Finding the pressure at which NbRuN2 (P-6) reaches a target mean nearest-neighbour distance

For NbRuN2 (P-6), we look for the pressure that brings the mean nearest-neighbour distance to 2.0213 Å, within 0.0005 Å. The runs are done with PET-OMat-S in UPET 0.3.1. Runs can only be done at 0, 1.5, 3, 4.5 and 6 GPa. Nothing in between is available.

We start at 0 GPa and obtain 2.0295 Å. We know that pressure usually brings the atoms closer together. With the value so far too high, the next setting to try is 3 GPa. It gives 2.0239 Å. From a linear estimate through the last two points, the target lies near 4.4 GPa. The closest available setting, 4.5 GPa, yields 2.0212 Å. This meets the tolerance, which ends the search after three runs.

Below, the runs discussed above are listed in the sequence in which they were performed.

| pressure (GPa) | mean nearest-neighbour distance (Å) |
|---|---|
| 0 | 2.0295 |
| 3 | 2.0239 |
| 4.5 | 2.0212 |